# Crystals of four elements: picking one by its band gap

We have 14 crystals of four elements and want one whose band gap is 0.435 eV, give or take 0.100 eV. We calculate the band gap for one candidate after another with r2SCAN in GPAW 26.7.0. The geometry comes from another method: we relax each crystal structure with PBEsol before computing anything else. Here is the mean atomic mass for all the candidates, known before we begin:

```
candidate           mean atomic mass (u)
InBSbP (Pmm2)                         70
BaCaLi2Bi2 (P-3m1)                   102
Al2In3As3P2 (Cm)                      69
Ca2HfGeO6 (Fm-3m)                     43
Rb2ScInSe4 (I-42m)                    81
AlGa2InP4 (Amm2)                      51
Na3Co3GeO8 (P2/m)                     30
Ti2SnPb3O9 (Cmmm)                     65
CoPdSiGe (Pm)                         67
In2Cu2Te3S (C2)                       96
Nb2AsPO8 (Pc)                         35
ZnAg2SnS4 (I-4)                       66
Ga2InSb2As (P3m1)                     95
La2ScAlO6 (P4/mmm)                    45
```

For crystals of four elements, earlier results tell us something useful: when the mean atomic mass is higher, the band gap is mostly smaller. So we let the mean atomic mass steer the search. Our first calculation, for Ca2HfGeO6, gives a band gap of 5.218 eV. Since we're above the target, we try BaCaLi2Bi2, with its higher mean atomic mass of 102 u. It gives 0.461 eV. This crystal fits 0.435 eV, and the search ends here after two runs.